## Which of the crystals of space group I-4 has the wanted volume per atom?

We search 11 crystals of space group I-4 for a volume per atom of 27.55 Å³, within 0.70 Å³, calculating one candidate after another with MACE-MPA-0 as implemented in MACE. The candidates and their known mean atomic mass are as follows.

| candidate | mean atomic mass (u) |
|---|---|
| CaCu2PbSe4 | 86.3 |
| Ga5Sb4As | 91.1 |
| Ga4InN5 | 46.4 |
| ZnCdSn2As4 | 89.4 |
| HfGe2SnO8 | 47.5 |
| Mg2SiGeAs4 | 56.1 |
| NaLiB2O4 | 14.4 |
| ZrHfTiSiO8 | 39.5 |
| Al4SbAs2P | 51.3 |
| SrCaTiSnO6 | 39.0 |
| Cu2HgGeS4 | 66.1 |

Among crystals of space group I-4, earlier results indicate that the mean atomic mass and the volume per atom tend to rise together. This is used to guide the choice. The search opens with ZrHfTiSiO8, and its volume per atom is 10.60 Å³. That is too low, so we turn to a crystal with a higher mean atomic mass: Ga5Sb4As, whose mean atomic mass is 91.1 u. It gives 28.54 Å³. A linear estimate from the last two results points to a mean atomic mass near 88.3 u. The nearest remaining candidate is ZnCdSn2As4, at 89.4 u, which yields 27.77 Å³. That makes it the crystal the search was after, and it ends after three runs.